The goal is the biaxial strain in its plane that brings the band gap of MoTeSe (single layer) to 1.171 eV, within 0.010 eV. We calculate with PBEsol in GPAW 26.7.0. For this question, the data set offers runs at 0, +1.2, +2.4 and +3.6 % and nowhere else.

The first run, at 0 %, gives 1.228 eV. A value that is too high at the outermost setting leaves only one direction open. The search therefore tries +1.2 % next and obtains 1.174 eV. With this result inside the tolerance, the search is complete.